# A search for band gap among crystals of space group R3

Among 12 crystals of space group R3, which one reaches a band gap of 1.6 eV, within 0.1 eV? Calculations with LDA in SIESTA go through them one at a time. Before these calculations, the crystal structures were relaxed with PBEsol.

Here is the mean atomic mass of every candidate, which is known beforehand.

\begin{tabular}{lr}
\hline
candidate & mean atomic mass (u) \\
\hline
NaLiTaNbO6 & 39.98 \\
Li2BiSbO6 & 44.06 \\
Na2NbBiO6 & 44.39 \\
HfZn2GeO6 & 47.79 \\
HfTiMn2O6 & 43.22 \\
Mg2TiGeO6 & 26.51 \\
Sc3AlO6 & 25.78 \\
Ta3MoO6 & 73.48 \\
ZnSnBi2O6 & 69.80 \\
ScGa5N6 & 39.80 \\
GaIn3O6 & 51.02 \\
Ti2MnPbO6 & 45.39 \\
\hline
\end{tabular}

Previous results for crystals of space group R3 point to a simple pattern. Where the mean atomic mass is higher, the band gap is mostly smaller, and the search follows that. The search opens with Ti2MnPbO6, and the result is 1.2 eV. That is too low, so a crystal with a lower mean atomic mass is next: NaLiTaNbO6, whose mean atomic mass is 39.98 u. It gives 3.0 eV. A linear estimate from the last two results points to a mean atomic mass of about 44.19 u. The closest remaining candidate is Li2BiSbO6 (44.06 u), which gives 1.6 eV. This crystal meets the target, so the search is done.